For ScTlS2 (P6_3/mmc), the biaxial strain in the (0001) plane giving a density of 6.049 g/cm³, within 0.010 g/cm³, is located through LDA calculations in CP2K. The answer must come from runs at -1, 0, +1 and +2 %, since these are the only settings that can be computed.

The search begins at +1 %, with a result of 5.971 g/cm³.

The current value is too low, and stretching a crystal usually lowers its density. The search therefore moves to 0 %. The result there is 6.052 g/cm³.

The result lies within the tolerance, and no further runs are needed.

Exactly 6.049 g/cm³ corresponds to roughly +0.04 %, by interpolation between the runs.